The goal is to find, among 13 crystals of four elements, one with an estimated Vickers hardness of 3.5 GPa to within 0.6 GPa. We compute the estimated Vickers hardness candidate by candidate, using PBEsol in the unnamed plane-wave code. The table below lists the formation energy of each candidate, known from earlier calculations.

```
candidate    structure  formation energy (eV/atom)
Ga4B2Sb3As3       P3m1                        0.20
Al3In5As4P4         Cm                       -0.29
Al3Ga2InSb6         Pm                       -0.10
Al6Sb3AsP2        Pmm2                       -0.27
B7Sb2As2P3         R3m                        0.01
Al2GaB3N6         P3m1                       -0.87
AlGa2As2P         P3m1                       -0.38
Ga2In2Sb3As       Pmm2                       -0.11
AlGaSbAs          Pmm2                       -0.21
AlGa3P2N2           Cm                       -0.41
AlGa5As3N3          Pm                       -0.21
AlGa2In2P5         R3m                       -0.33
AlGa3InSb5         R3m                       -0.09
```

So for crystals of four elements, earlier results say the formation energy and the estimated Vickers hardness mostly move in opposite directions. A higher formation energy tends to mean a lower estimated Vickers hardness, and we pick on that basis. We start with Al3Ga2InSb6, whose estimated Vickers hardness comes out as 4.2 GPa. The result exceeds the target, and the search turns to a higher formation energy. The choice is AlGa3InSb5, at -0.09 eV/atom, which yields 4.0 GPa. That matches 3.5 GPa, so the search ends here after two runs.